## NaCl (rock salt): the biaxial strain in the (110) plane that gives a chosen minimum direct gap

The minimum direct gap of NaCl (rock salt) should reach 4.671 eV within 0.010 eV. The biaxial strain in the (110) plane is varied to find the point. Method: PBEsol, program: Quantum ESPRESSO 7.5. Structures come from an earlier relaxation with PBE. The choice is limited to -1.2, 0, +1.2 and +2.4 %. Runs at other settings are not possible.

First setting -1.2 %. The value comes out as 4.861 eV.

An extreme setting was used for the first run. The value it gave was too high. The search can only move one way from there. 0 % came next. It gave 4.849 eV.

Right direction, too short a step. Next: +1.2 %. Result: 4.759 eV.

Drawing a straight line through the two latest runs points to about +2.4 %. So the next run is at +2.4 %, which gives 4.665 eV.

This is within the tolerance. The search ends here.

The table below gives every run described above, in order.

```
strain (%)  minimum direct gap (eV)
-1.2                          4.861
0                             4.849
1.2                           4.759
2.4                           4.665
```